For Ba3ZrTi2O9 (P4/mmm), the aim is a strain normal to the plane of -0.88 % within 0.20 %. The biaxial strain in the (100) plane is varied, and each setting is calculated with SevenNet-0 in SevenNet. The calculations are restricted to the following settings: -3, -1.5, +1.5 and +3 %.

We begin at -3 %, which yields 2.26 %. With the value too high, the choice of the next setting follows from the fact that a crystal that is stretched in a plane usually gets thinner across it. Accordingly, +1.5 % is tried next, and it yields -0.98 %. The search is therefore complete after two runs.